In this example, the question is at which biaxial strain in the (001) plane the in-plane stress of AlGa2InO6 (Cm) reaches -2.70 GPa, within 0.50 GPa. To answer it, we run calculations with PBE in SIESTA 5.4.2. Before you choose, check which settings are available. The calculations exist only for -1.6, -0.8, +0.8 and +1.6 %.

At +1.6 %, the first run comes out at 4.46 GPa.

So far the value is too high. Since more stretching needs more tensile stress, the next setting should lie on the side this points to, so we try -0.8 %. It gives -2.37 GPa. That is within the tolerance of the target, so the search is finished.